We search for the biaxial strain in its plane at which the electron affinity of Sn2SeS (single layer) equals 3.47 eV within 0.01 eV, using WC in GPAW. The structures used here come from an earlier relaxation with PBEsol. Runs can only be done at 0, +0.75, +1.5 and +2.25 %. Nothing in between is available.

A first run at 0 % gives a value of 3.41 eV. Run 1 was at an end of the available range. The value was too low. The search continues on the one remaining side. Setting +1.5 % gives 3.47 eV. This lies within the tolerance, and the search ends.